A search of crystals that contain sulfur for a target mean nearest-neighbour distance

The task is to find, among 11 crystals that contain sulfur, a crystal whose mean nearest-neighbour distance is 2.5658 Å, allowing a deviation of 0.0200 Å. We calculate the candidates one after another with PET-OMat-S+D3(BJ) in UPET 0.3.1.

For every candidate the mean atomic mass is already known, as listed in the following table.

| candidate | mean atomic mass (u) |
|---|---|
| Mg5Cd6HgTe6S6 (P31m) | 81.4 |
| PtSn2SeS5 (P3m1) | 74.6 |
| Cd4TeSeS2 (I-4) | 90.0 |
| BiSbS3 (R3m) | 85.4 |
| Cd2TeS (P-4m2) | 96.1 |
| ZrHfSeS3 (Cm) | 74.1 |
| Ga2SeS (Imm2) | 62.6 |
| CdHg3SeS3 (Amm2) | 111.2 |
| Y2SO2 (P-3m1) | 48.4 |
| GeS2 (P4_2/nmc) | 45.6 |
| LiYS2O8 (Amm2) | 24.0 |

To choose among the candidates, we can draw on earlier results for crystals that contain sulfur. In these, crystals with a higher mean atomic mass mostly have a larger mean nearest-neighbour distance.

The first candidate is Cd2TeS, with a calculated mean nearest-neighbour distance of 2.6330 Å.

This is too high, so we next choose a crystal with a lower mean atomic mass: Cd4TeSeS2, whose mean atomic mass is 90.0 u. It gives 2.5936 Å.

A straight line through the last two results places the target at a mean atomic mass of about 85.7 u. Of the remaining candidates, BiSbS3 comes nearest, with 85.4 u, and it gives 2.7332 Å.

Contrary to the rule of thumb, BiSbS3 moves the result away from the target. We should keep in mind that other factors besides the mean atomic mass play a part. Since the value is too high, the next candidate should have a lower mean atomic mass. We take ZrHfSeS3 (74.1 u) and find 2.5603 Å.

This crystal therefore meets the target of 2.5658 Å, and the search is complete. It took four runs.